## Search among crystals of space group Pmmm for a target degree of spin polarisation near the Fermi level

This search covers 11 crystals of space group Pmmm. The target is a degree of spin polarisation near the Fermi level of 54.75 %, within 3.00 %, calculated with PBEsol in SIESTA for one candidate at a time. Values of mean nearest-neighbour distance from prior calculations are available for all candidates:

\begin{tabular}{lr}
\hline
candidate & mean nearest-neighbour distance (Å) \\
\hline
Fe2CoNi & 2.47 \\
AlCoNiPt & 2.58 \\
FeNiPdPt & 2.62 \\
FeCoNiPt & 2.55 \\
CoPdPtRu & 2.65 \\
InNi3 & 2.49 \\
MnNiPdPt & 2.63 \\
CoNiCu2 & 2.45 \\
SrCaCo2O5 & 1.99 \\
FeNi3 & 2.46 \\
SrCaCr2O5 & 2.03 \\
\hline
\end{tabular}

Within crystals of space group Pmmm, earlier data show that crystals with a larger mean nearest-neighbour distance mostly have a lower degree of spin polarisation near the Fermi level. This is used to direct the search. The first candidate is FeNi3, whose degree of spin polarisation near the Fermi level comes out as 68.00 %. This is too high, so a crystal with a larger mean nearest-neighbour distance is taken next: AlCoNiPt, whose mean nearest-neighbour distance is 2.58 Å. It gives 63.00 %. Since the result is too high, CoPdPtRu is chosen next for its larger mean nearest-neighbour distance of 2.65 Å. The result is 9.97 %. A straight line through the last two results puts the target at a mean nearest-neighbour distance of about 2.59 Å. Of the candidates left, FeNiPdPt comes nearest (2.62 Å), and it gives 56.47 %. This lies within the tolerance of the target, and the crystal is the one looked for. The search ends after four runs.